This part concerns Co3Cu2 (P-3m1). Using PBEsol calculations in VASP, I search for the strain along [0001] under uniaxial stress at which its mean nearest-neighbour distance is 2.439 Å, give or take 0.001 Å. My runs are restricted to 0, +1.2, +2.4 and +3.6 %.

At 0 % I get 2.434 Å. The value so far was too low. Since stretching a crystal usually moves its atoms apart, I moved to +2.4 %, on the side this points to, and obtained 2.444 Å. Fitting a line to the last two runs puts the target at about +1.2 %, so I went to +1.2 % as the nearest setting. It gives 2.439 Å. This is within the tolerance, so I stopped the search after three runs.